Sought: a crystal, out of 12 crystals that contain aluminium, whose elastic constant C13 is within 5 GPa of 48 GPa. Method: SevenNet-0+D3(BJ). Program: SevenNet 0.13.0. One candidate per run.

Earlier calculations give the following values of the formation energy for the candidates.

| candidate | formation energy (eV/atom) |
|---|---|
| YAl2GaN4 (P-42m) | −1.14 |
| AlGa4As5 (R3m) | −0.34 |
| AlGa4N5 (R3m) | −0.80 |
| Al2AsP (P-4m2) | −0.51 |
| AlIn4P5 (R3m) | −0.24 |
| Al4Se3S (P3m1) | −0.73 |
| Al3Ga5Se6S2 (P3m1) | −0.65 |
| Sc4AlN5 (R-3m) | −1.95 |
| AlGaSbAs (P3m1) | −0.22 |
| Al2GaInO6 (P-6m2) | −2.11 |
| Al3SbAs2 (P3m1) | −0.30 |
| AlGa4P5 (R3m) | −0.44 |

In earlier results for crystals that contain aluminium, formation energy and elastic constant C13 mostly move in opposite directions, with a higher formation energy corresponding to a lower elastic constant C13. Candidates are chosen accordingly.

The search begins with YAl2GaN4, for which the calculated elastic constant C13 is 140 GPa. Since the result exceeds the target, the search turns to AlIn4P5, whose formation energy is higher, at −0.24 eV/atom. Its result is 45 GPa. This crystal satisfies the tolerance for the target value 48 GPa, which ends the search after two runs.